Which of 14 films that contain scandium has an ionisation energy of 6.56 eV, within 0.10 eV? The ionisation energy is calculated for one candidate at a time with LDA in CP2K. Before these calculations, the structures were relaxed with PBE.

The band gap of each candidate, known from earlier calculations, is listed below.

```
candidate        crystal structure    film  band gap (eV)
ScAl3N4(010)                    Cm   6.5 Å            2.5
Sc2GeTe3Se(100)               Imm2  14.5 Å            0.5
ScN(110)                 rock salt   6.4 Å            0.9
Sc4InN5(001)                  I4/m   9.1 Å            1.1
Sc5PN4(001)                   I4/m   4.8 Å            0.4
Y2Sc2InN5(110)              I4/mmm   4.8 Å            1.0
Sc2InN3(10-10)               P-3m1   8.4 Å            0.3
ScAlN2(11-20)                 P3m1   8.3 Å            2.1
ScInO3(0001)                   R-3  14.5 Å            2.7
ScAl2GaN4(110)                P4mm  10.7 Å            0.9
ScGaO3(11-20)                  R-3   7.8 Å            2.9
Sc3AlN4(11-20)                R-3m   7.8 Å            0.2
ScHO2(010)                    Pnma   8.1 Å            3.8
Sc2AlN3(001)                  Immm   9.2 Å            0.9
```

For films that contain scandium, earlier results indicate that the ionisation energy mostly rises with the band gap: a larger band gap usually means a higher ionisation energy. This informs the selection.

1. The first candidate, ScAl2GaN4(110), gives an ionisation energy of 4.45 eV.
2. Too low, so the search turns to a larger band gap, choosing ScGaO3(11-20) (2.9 eV), which gives 6.94 eV.
3. To lower the result, ScAl3N4(010), with a smaller band gap of 2.5 eV, is calculated next: 5.28 eV.
4. A straight line through the last two results puts the target at a band gap of about 2.8 eV. Of those left, ScInO3(0001) comes nearest (2.7 eV) and gives 6.53 eV.

This crystal meets the criterion, and the search concludes after four runs.